I searched for the pressure that gave BaZnSe2 (P3m1) a volume per atom of 34.930 Å³ within 0.100 Å³, calculating each setting with PBE in VASP. Only the settings 0, 0.5, 1, 1.5 and 2 GPa were available for runs, so I could not check anything in between.

The first run, at 1 GPa, gave 33.614 Å³.

Since pressure lowers the volume per atom and the current value was too low, the next run went to 0 GPa. That run gave 34.892 Å³. The result was within the tolerance, which ended the search after two runs.